This part of the data set asks which of 11 crystals that contain magnesium has a formation energy of -0.788 eV/atom, within 0.090 eV/atom. The formation energy is calculated for one candidate at a time with HSE06 in the unnamed plane-wave code. For each candidate, the mean nearest-neighbour distance is already known from previous calculations. These values are listed below.

| candidate | structure | mean nearest-neighbour distance (Å) |
|---|---|---|
| Mg2NiO3 | Immm | 2.0902 |
| Mg2Sc6N | Fm-3m | 2.4332 |
| La3MgO | Pm-3m | 2.7760 |
| MgSc3O | Pm-3m | 2.4232 |
| MgZn2P2 | P-3m1 | 2.4854 |
| MgVO3 | Cmcm | 1.8168 |
| Y3Mg2Sn | P-3m1 | 3.1746 |
| Mg2VO3 | Immm | 2.0907 |
| Mg2GeSnSe6 | R3 | 2.5915 |
| Mg2CdHgTe4 | P3m1 | 2.8169 |
| Mg2Zr3TiO10 | Cm | 1.9760 |

Earlier results for crystals that contain magnesium show that those with a larger mean nearest-neighbour distance mostly have a higher formation energy. This guides the choice of candidates. The first candidate is Mg2NiO3, and its formation energy comes out as -2.374 eV/atom. The last result is too low, so a crystal with a larger mean nearest-neighbour distance is next: La3MgO, whose mean nearest-neighbour distance is 2.7760 Å. It gives -1.239 eV/atom. By a linear estimate from the last two results, the target corresponds to a mean nearest-neighbour distance near 3.0485 Å. The closest remaining candidate is Y3Mg2Sn (3.1746 Å), which yields -0.415 eV/atom. That is above the target. The next candidate therefore has a smaller mean nearest-neighbour distance: Mg2CdHgTe4, at 2.8169 Å, which gives -0.735 eV/atom. It matches the target of -0.788 eV/atom, so the search ends here.